From 11 crystals that contain molybdenum, find one with a mean nearest-neighbour distance of 2.7431 Å, to within 0.0200 Å. Candidates are calculated singly with MACE-MPA-0 in MACE. For all candidates, the mean atomic mass is given below:

```
candidate   structure  mean atomic mass (u)
MoGe            P2_13                  84.3
Cr2Mo2CN3        P3m1                  43.7
WMoSi4         P4/nmm                  65.4
TaNb2Co8Mo        R3m                  77.8
CeMo2Si2C      P4/mmm                  66.7
TiMo3CN3         P3m1                  48.7
BaSrMoO4         I4mm                  55.0
Zr3MoSi4           Pm                  60.2
RuMoSi2Ge2       Amm2                  66.4
W4Mo3          I4/mmm                 146.2
NbWMoSi6         Imm2                  60.1
```

To choose the next candidate, use the trend seen earlier for crystals that contain molybdenum: those with a higher mean atomic mass mostly have a larger mean nearest-neighbour distance.

The search begins with TaNb2Co8Mo, which gives 2.4818 Å.

To bring the value up, MoGe is taken next, since its mean atomic mass is higher (84.3 u). The result is 2.5111 Å.

A straight line through the last two results puts the target at a mean atomic mass of about 135.8 u. Of the crystals left, W4Mo3 comes nearest (146.2 u) and gives 2.7399 Å.

Since this result meets the target within the tolerance, this crystal is the answer.